**Finding the biaxial strain in the (001) plane that gives a target strain normal to the plane for TiSi2C3 (I-4m2)**

For TiSi2C3 (I-4m2), I searched for the biaxial strain in the (001) plane that gives a strain normal to the plane of −1.67 % within 0.20 %, using PBE in VASP 6.6.1. Only -2, -1, +1 and +2 % can be run, and nothing in between.

First run, at +1 %: −0.82 %.

The last value is too high, and a crystal that is stretched in a plane usually gets thinner across it. The next setting is therefore +2 %, with a result of −1.66 %.

That is within the tolerance of the target, so the search stops here after two runs.